Target band gap for Si2GeN4 (Imma): search over the biaxial strain in the (001) plane

The aim is to find the biaxial strain in the (001) plane at which Si2GeN4 (Imma) has a band gap of 1.29 eV, to within 0.01 eV. Calculations use GFN1-xTB in tblite. Runs are possible only at -0.8, 0, +0.8 and +1.6 %.

The search begins at -0.8 %, which gives 1.32 eV.

The search started at an end of the range. That result is too high. The remaining settings all lie on one side. We run 0 % next and obtain 1.29 eV. That is close enough to 1.29 eV. No further runs are needed.